MgCO3 (R-3c): solving for the pressure that yields a given maximum zone-centre phonon frequency without LO shift

We want to find the pressure at which MgCO3 (R-3c) has a maximum zone-centre phonon frequency without LO shift of 1461.91 cm⁻¹, give or take 2.00 cm⁻¹. The runs use PBEsol in VASP. The set of settings that can be run is fixed to 0, 3, 6 and 9 GPa.

At 0 GPa, the first calculation comes out at 1447.87 cm⁻¹. With the first run at the end of the range already too low, every remaining candidate lies on one side. The workflow picks 3 GPa and obtains 1462.15 cm⁻¹. That is close enough to 1461.91 cm⁻¹, and the search ends after two runs. Exactly 1461.91 cm⁻¹ would correspond to about 2.95 GPa, going by interpolation between the runs.